For Ga2O3 (C2/m), the biaxial strain in the (001) plane giving a volume per atom of 10.454 Å³, within 0.020 Å³, is located through PET-OMAD-S calculations in UPET. The available settings are limited to -2.4, -1.6, -0.8 and 0 %. No other values can be run.

Run 1 is at 0 %: 10.573 Å³.

Stretching a crystal usually gives it more volume. As the value is too high, -1.6 % is the next setting to try. It gives 10.353 Å³.

A linear estimate from the last two runs puts the target at about -0.87 %. The run at -0.8 %, the closest setting, gives 10.464 Å³.

This meets the target: -0.8 % gives 10.464 Å³, after three runs.